Adjustment of biaxial strain in the (100) plane to obtain a prescribed mean nearest-neighbour distance for Ca2FeSbO6 (P2_1/m)

This section describes a search for the biaxial strain in the (100) plane that brings the mean nearest-neighbour distance of Ca2FeSbO6 (P2_1/m) to 2.0951 Å, with a tolerance of 0.0020 Å. All runs use PBE in VASP. Only the settings 0, +1.5, +3 and +4.5 % are available for runs.

The first run is made at 0 % and gives 2.0711 Å. So far the result is too low. It is known that stretching a crystal usually moves its atoms apart. The search is therefore moved to +3 %, and 2.0938 Å is obtained. With this result inside the tolerance, the search is complete after two runs.